We searched 11 crystals with the half-Heusler structure for a crystal whose transverse speed of sound equals 3.06 km/s to within 0.08 km/s, calculating one candidate at a time with LDA in SIESTA 5.4.2.

For all candidates, the mean atomic mass had been determined previously. The values are listed below.

| candidate | mean atomic mass (u) |
|---|---|
| TaNiSi | 89 |
| ZrCoP | 60 |
| YPtBi | 164 |
| YPdBi | 135 |
| VFeSb | 76 |
| YNiBi | 119 |
| ScNiP | 45 |
| LiAlGe | 36 |
| VIrSi | 90 |
| TaFeSb | 120 |
| TiNiGe | 60 |

For crystals with the half-Heusler structure, previous results indicated that a higher mean atomic mass was mostly accompanied by a lower transverse speed of sound. This trend was used to choose the next candidate.

A first calculation for LiAlGe yielded a transverse speed of sound of 4.07 km/s. As the last result was too high, the search moved to a higher mean atomic mass and took TaNiSi (89 u), giving 2.90 km/s. The straight line through the previous two results reached the target at a mean atomic mass of about 82 u. Among those left, VFeSb was nearest, at 76 u, and its result was 3.04 km/s. With this result, the crystal that was looked for had been found.